The lattice parameter a of MgZn2CdS4 (P3m1) depends on the share of S replaced by Se, and PBEsol runs in VASP are used to find where it reaches 4.0854 Å, within 0.0080 Å. Only the settings 0, 33.3, 66.7, 91.7 and 100 % are supported for runs.

The search starts at 0 %, where the result is 3.9150 Å. With the first run at an end of the range and its value too low, only one direction is left to explore. The workflow continues with 33.3 %: 3.9778 Å. Drawing a straight line through the last two results puts the target near 90.4 %. The next run uses 91.7 % and gives 4.0889 Å. With this result inside the tolerance, the workflow finishes after three runs.